# Finding the biaxial strain in the (100) plane that gives Ga2SbAs (Pmm2) a set volume per atom

The task was to find the biaxial strain in the (100) plane that brought the volume per atom of Ga2SbAs (Pmm2) to 27.543 Å³, within 0.090 Å³. Calculations were done with MACE-MPA-0 in MACE. The available runs covered -2.4, -1.2, 0, +1.2 and +2.4 % and no other settings.

A first run at 0 % gave 26.670 Å³.

+2.4 % came next and gave 27.559 Å³. It was chosen because the value had been too low and stretching a crystal usually gives it more volume. This met the target of 27.543 Å³ within the tolerance after two runs in total.